## The number of layers at which AsI3 (P-31m) reaches a target electron affinity

For AsI3 (P-31m), we search for the number of layers that gives an electron affinity of 3.952 eV within 0.008 eV. The calculations use PBE+D3(BJ) in CP2K. Calculations are possible at 1, 2, 3 and 4 layers and at no intermediate or further settings.

The search begins at 2 layers, where the result is 4.042 eV.

Since the result is too high and one run does not fix the direction, a second run follows at 4 layers. It gives 4.112 eV.

We reverse direction and run at 1 layer, since the last step leads away from the target. This yields 3.947 eV.

This is close enough to the target of 3.952 eV, which ends the search after three runs.